Screening of crystals that contain aluminium for a chosen value of the minimum direct gap

This search targets a minimum direct gap of 2.735 eV (within 0.100 eV) among 11 crystals that contain aluminium. I calculate candidates one by one with r2SCAN in the unnamed code. Earlier calculations give the formation energy for each candidate, as summarised below.

```
candidate   structure  formation energy (eV/atom)
ScAl2InN4       P-42m                      -1.215
LiAlO2       P4_12_12                      -2.959
YAlGa2O6           Cm                      -2.735
AlIn2B3N6        P31m                      -0.300
GaAlN2         P4/mmm                      -0.785
YAl4N5           C2/m                      -1.373
NaLiAl2Se4     C222_1                      -1.206
ScAlO3           C2/c                      -3.483
ZrAl2O5          Cmcm                      -3.367
Hf2NbAlO8         I-4                      -3.408
Al2Ga2SnO8       C2/m                      -2.478
```

Among crystals that contain aluminium, a higher formation energy has mostly gone with a smaller minimum direct gap in earlier results, and I rely on this to choose among the candidates.

1. The first candidate is Al2Ga2SnO8, for which I obtain 3.754 eV.
2. The result exceeds the target. I therefore choose YAl4N5, whose formation energy is higher at -1.373 eV/atom, and obtain 2.720 eV.

This crystal matches the target of 2.735 eV within the tolerance, so it is the one I was looking for. The search took two runs.